The task is to find which of 11 crystals that contain indium has a maximum zone-centre phonon frequency without LO shift of 340.72 cm⁻¹, within 20.00 cm⁻¹. The maximum zone-centre phonon frequency without LO shift is calculated for one candidate at a time with PBE in CP2K.

Earlier calculations provide the mean nearest-neighbour distance for every candidate, as given in the following table.

```
candidate  structure  mean nearest-neighbour distance (Å)
LiInSe        P4/mmm                                2.691
AlIn2As3       I-4m2                                2.591
AlIn2P3        I-4m2                                2.493
LaIn2Sn       P4/mmm                                3.342
GaInSbAs        Pmm2                                2.635
In3SbP2        I-4m2                                2.660
GaIn2BiO6         R3                                2.116
AlGaInSb3       P3m1                                2.731
AlIn2N3        I-4m2                                2.062
AlInP2         P-4m2                                2.447
ScGa2InO6      P-3m1                                2.009
```

In earlier work on crystals that contain indium, crystals with a larger mean nearest-neighbour distance have mostly shown a lower maximum zone-centre phonon frequency without LO shift. The next candidate is chosen with this in mind. Starting with GaInSbAs, the result was 235.84 cm⁻¹. The value lies below the target. The next calculation was for AlInP2, which has a smaller mean nearest-neighbour distance (2.447 Å), and the result was 397.83 cm⁻¹. Drawing a straight line through the previous two results pointed to a mean nearest-neighbour distance of about 2.513 Å. Among those left, AlIn2P3 (2.493 Å) was closest. Its result was 399.67 cm⁻¹. The result for AlIn2P3 moved away from the target, contrary to the rule of thumb. The mean nearest-neighbour distance is evidently not the sole factor. The search continues. As the value is too high, the search moved to a larger mean nearest-neighbour distance, choosing AlIn2As3 (2.591 Å). The calculation gave 335.20 cm⁻¹. This identifies the crystal in question, and no further candidates were examined.